Controlling the volume per atom of Si9C (Cm) with the strain along [001] under uniaxial stress

For Si9C (Cm), we look for the strain along [001] under uniaxial stress that brings the volume per atom to 18.171 Å³, allowing a tolerance of 0.020 Å³. Each run is a PBE calculation in SIESTA. We are restricted here to a fixed set of settings, namely -3.6, -2.4, -1.2 and 0 %.

At 0 %, the first calculation yields 18.322 Å³. We know that stretching a crystal usually gives it more volume. With the current value too high, this points to -2.4 % as the next setting, and the run there gives 18.048 Å³.

A linear estimate from the last two runs points to about -1.3 %. The nearest setting we can use is -1.2 %, and it gives 18.183 Å³. Since this falls within the tolerance, the search ends after three runs.